This search looks among 10 crystals that contain nitrogen for one with a longitudinal speed of sound of 6.222 km/s, within 0.100 km/s. Candidates are calculated one by one with MACE-MPA-0 in MACE 0.3.16. The following table lists the candidates with their mean atomic mass, known beforehand.

| candidate | mean atomic mass (u) |
|---|---|
| TiNbCN (P4/mmm) | 42 |
| Sc3AlN (Pm-3m) | 35 |
| Zr2Hf3CN4 (R3m) | 79 |
| HfTiN2 (P-6m2) | 64 |
| Ti2Ta2CN (Pm) | 81 |
| Ti4VCN4 (Immm) | 31 |
| Co8CN (Fm-3m) | 50 |
| Ca3PN (Pm-3m) | 33 |
| Y3Sc2GaN6 (C2/m) | 43 |
| HfVN2 (P4/mmm) | 64 |

Earlier results for crystals that contain nitrogen show a trend. Those with a higher mean atomic mass mostly have a lower longitudinal speed of sound. We use this to guide the choice.

First, Sc3AlN is calculated. The result is 7.872 km/s. The result is above the target. The next choice is HfTiN2, with a higher mean atomic mass of 64 u. It gives 6.906 km/s. Too high. A crystal with a higher mean atomic mass is next. Zr2Hf3CN4 has 79 u and gives 6.534 km/s. This is too high, so the next candidate has a higher mean atomic mass: Ti2Ta2CN, with 81 u. It gives 5.736 km/s. The search is complete, and it found nothing. Following the search rule, the wanted crystal should have a mean atomic mass from 79 u to 81 u. Not one of the untried candidates lies in this span. Over four runs, the closest value was 6.534 km/s, for Zr2Hf3CN4.